# Looking through indium-doped crystals for a given change in volume per atom

We look among 10 indium-doped crystals for one with a change in volume per atom of -0.456 %, within 0.100 %. The change in volume per atom is calculated with PBE in VASP, one candidate after another. As a starting point, earlier calculations supply the distance to the site's neighbours of each candidate, summarised below.

```
candidate	crystal structure	defect	mean distance to neighbours (Å)
Ta5Ge3	I4/mcm	In-doped, cell of 32 atoms	2.7574
Ge2SnTeSe2	P3m1	In-doped, cell of 24 atoms	2.9385
HfZn2	cubic Laves	In-doped, cell of 24 atoms	2.7070
Li2CdPb	Heusler	In-doped, cell of 32 atoms	2.9963
Si5GeSn2	P3m1	In-doped, cell of 32 atoms	2.5690
HfTaAlC	P-3m1	In-doped, cell of 32 atoms	3.0932
AgSnSe2	R-3m	In-doped, cell of 28 atoms	2.8474
SiGe3O8	P2	In-doped, cell of 24 atoms	2.1214
CaSi2	CdI2 type	In-doped, cell of 27 atoms	2.5774
Si2Ge3Sn	P3m1	In-doped, cell of 24 atoms	2.6088
```

Among indium-doped crystals, a larger distance to the site's neighbours mostly goes with a smaller change in volume per atom, as earlier results show. This tells us which candidates to try first.

1. The first candidate is In-doped Si5GeSn2. Its change in volume per atom is 1.347 %.
2. The result lies above the target, and we therefore turn to a crystal with a larger distance to the site's neighbours: In-doped AgSnSe2, whose distance to the site's neighbours is 2.8474 Å. It gives -0.435 %.

The result agrees with the target within the tolerance, so the search ends with this crystal.